Mean nearest-neighbour distance among crystals of space group R-3m

Task: pick out, from 13 crystals of space group R-3m, one with a mean nearest-neighbour distance of 2.59 Å (within 0.02 Å). The mean nearest-neighbour distance comes from PET-OMat-S runs in UPET 0.3.1, one crystal per run. The mean atomic mass is already known for every candidate. It is listed below.

| candidate | mean atomic mass (u) |
|---|---|
| Mn2HgIr4Ge | 144 |
| MnFe4Ni2 | 57 |
| B6O | 12 |
| CaCdF4 | 38 |
| Mg6Sb3As | 59 |
| TaB2 | 68 |
| As | 75 |
| Ni3Cu | 60 |
| YSc2Ga2N5 | 39 |
| Fe4Ni2Cu | 58 |
| CdFe6Si | 59 |
| CoPt3Si8 | 72 |
| Sc3Al2N5 | 26 |

Earlier results for crystals of space group R-3m show a pattern. Those with a higher mean atomic mass mostly have a larger mean nearest-neighbour distance. This guides our choice.

1. We begin with TaB2. It gives 1.96 Å.
2. That is too low. So we pick a crystal with a higher mean atomic mass: Mn2HgIr4Ge, whose mean atomic mass is 144 u. It gives 2.58 Å.

The search ends here. This crystal is the one.